Which of the 9 crystals that contain hafnium has a maximum zone-centre phonon frequency without LO shift of 649.47 cm⁻¹, to within 20.00 cm⁻¹? Calculations with PBEsol in the unnamed plane-wave code answer this, taking one candidate at a time.

For each candidate, the mean nearest-neighbour distance is available from earlier calculations. The values are these:

| candidate | structure | mean nearest-neighbour distance (Å) |
|---|---|---|
| Hf2SiGeO8 | Cmm2 | 1.8726 |
| ZrHf3Se8 | P2/m | 2.6207 |
| HfTaSi | Fmmm | 2.6427 |
| HfO2 | Pbcn | 2.0323 |
| HfNbVN3 | I4mm | 2.0862 |
| Hf4CN2 | I-4m2 | 2.2238 |
| HfMoSi2C4 | P3m1 | 1.9422 |
| HfV3CN3 | P4mm | 2.0229 |
| Hf2SiN4 | P-3m1 | 1.8780 |

Among crystals that contain hafnium, a larger mean nearest-neighbour distance has in earlier results mostly gone with a lower maximum zone-centre phonon frequency without LO shift. The choice of candidates follows this rule. Starting with ZrHf3Se8, the calculated maximum zone-centre phonon frequency without LO shift is 257.26 cm⁻¹. The result falls short of the target. The next candidate has a smaller mean nearest-neighbour distance: Hf4CN2 (2.2238 Å), giving 590.02 cm⁻¹. A linear estimate gives about 2.1529 Å for the mean nearest-neighbour distance required. Among the candidates not yet calculated, HfNbVN3 is closest at 2.0862 Å. Its result is 703.38 cm⁻¹. No untried candidate has a mean nearest-neighbour distance in the interval from 2.0862 Å to 2.2238 Å, which is where the results and the search rule put the wanted crystal. The search therefore stops here, after three runs. Of the crystals computed, HfNbVN3 came closest, with 703.38 cm⁻¹.